Which of 11 crystals of space group P3m1 has a maximum zone-centre phonon frequency without LO shift of 288.17 cm⁻¹, within 20.00 cm⁻¹? The maximum zone-centre phonon frequency without LO shift is calculated with PBEsol in the unnamed plane-wave code, one candidate at a time.

The table below lists the candidates together with their bulk modulus, as obtained in earlier calculations.

| candidate | bulk modulus (GPa) |
|---|---|
| Cd4Te2SeS | 47 |
| Al5GaAs3N3 | 103 |
| Ge7Sn | 62 |
| Mg3Te2Se | 39 |
| HfMoN | 240 |
| TaWN | 316 |
| Ga6AsPN4 | 124 |
| Al2InSbP2 | 66 |
| Si4GeC | 97 |
| ZrMo2CN2 | 308 |
| TaMoCS | 258 |

Among crystals of space group P3m1, those with a higher bulk modulus have mostly been found to have a higher maximum zone-centre phonon frequency without LO shift as well. The choice is guided accordingly.

The first crystal calculated is Cd4Te2SeS, with a maximum zone-centre phonon frequency without LO shift of 265.30 cm⁻¹. The value falls short of the target. Next, Ge7Sn is chosen for its higher bulk modulus (62 GPa), and 274.72 cm⁻¹ is obtained. This crystal is accordingly taken as the one that was looked for, and no further crystals are examined.